For Al2AsP (Pmn2_1), we look for the share of Al replaced by Ga that brings the lattice parameter a to 3.933 Å, allowing a deviation of 0.001 Å, and we do so by running PET-OMAD-S calculations in UPET 0.3.1. The only settings at which we can run the calculation are 0, 25, 50, 75 and 100 %.

The first run, at 75 %, gives 3.928 Å. Since the result is too low and one point does not reveal the direction, we try 100 % next and obtain 3.923 Å. A straight line through the last two runs reaches the target at about 50 %. The nearest available setting is 50 %, which gives 3.933 Å. The result therefore lies close enough to the target of 3.933 Å, and we stop after three runs.